## Finding the strain along [010] under uniaxial stress that gives Si5Ge3 (Cmm2) a chosen volume per atom

The aim here is a volume per atom of 21.525 Å³ for Si5Ge3 (Cmm2), to within 0.020 Å³, by adjusting the strain along [010] under uniaxial stress. Each trial is a calculation with MACE-MPA-0 in MACE. It helps to keep in mind that the calculations cover just -1.6, -0.8, 0, +0.8 and +1.6 %, and nothing beyond these settings.

At +0.8 %, the starting point, the result is 21.447 Å³. It is known that stretching a crystal usually gives it more volume. Because the result obtained so far is too low, the next run uses +1.6 %, and it yields 21.532 Å³. The target of 21.525 Å³ has now been reached closely enough, and the search finishes after two runs. Interpolated between the runs, the point of exactly 21.525 Å³ lies near +1.534 %.